## Picking from point defects in crystals that contain sulfur a crystal with the right change in volume per atom

I looked for one of 13 point defects in crystals that contain sulfur with a change in volume per atom of 1.4 % within 0.1 %, calculating the candidates one by one with LDA in CP2K. From earlier calculations, the distance to the site's neighbours of each candidate is as follows:

| candidate | crystal structure | defect | mean distance to neighbours (Å) |
|---|---|---|---|
| Sn2S3 | Pnma | 12.5% Bi | 2.7403 |
| Sb2AsS2 | C2/m | Ge-doped, cell of 30 atoms | 2.6040 |
| TiMoS4 | P-6m2 | As-doped, cell of 24 atoms | 2.5352 |
| CdHgTeS | Cm | 25% Ga, +1.5% biaxial strain in the (11-20) plane | 2.5634 |
| ZnHgTeS | Pmm2 | As-doped, cell of 32 atoms | 2.4583 |
| Zn5Se2S3 | R3m | 6.67% Ga | 2.4759 |
| MoTeS | Cm | Sc-doped, cell of 27 atoms | 2.7361 |
| ZrSeS | C2/m | Br-doped, cell of 36 atoms | 2.7813 |
| InSbTe2S | R3m | Br-doped, cell of 35 atoms | 3.0629 |
| TiSnS4 | P-3m1 | Br-doped, −1.2% biaxial strain in the (0001) plane, cell of 24 atoms | 2.6557 |
| NiS | NiAs type | 16.7% P, −1.5% biaxial strain in the (0001) plane | 2.2258 |
| CdHgSeS | P3m1 | I-doped, cell of 36 atoms | 2.9700 |
| Ti2Se3S | P3m1 | Te-doped, cell of 24 atoms | 2.7218 |

Among point defects in crystals that contain sulfur, a larger distance to the site's neighbours usually goes with a larger change in volume per atom, at least in earlier results. That steered which candidates I picked.

The first candidate was Sn2S3 with 12.5% Bi, with a change in volume per atom of 2.2 %. Since the result is above the target, I picked Ge-doped Sb2AsS2, whose distance to the site's neighbours is smaller, at 2.6040 Å. It came out at -0.2 %. A linear estimate based on the last two runs points to a distance to the site's neighbours of about 2.6949 Å, so I took Te-doped Ti2Se3S, whose distance to the site's neighbours of 2.7218 Å is the nearest remaining. It gave 2.1 %. A straight line through the last two results puts the target at a distance to the site's neighbours of about 2.6859 Å. Of those left, Br-doped TiSnS4 comes nearest with 2.6557 Å, and it gave 1.5 %. This crystal fits the target, so no further candidates needed checking.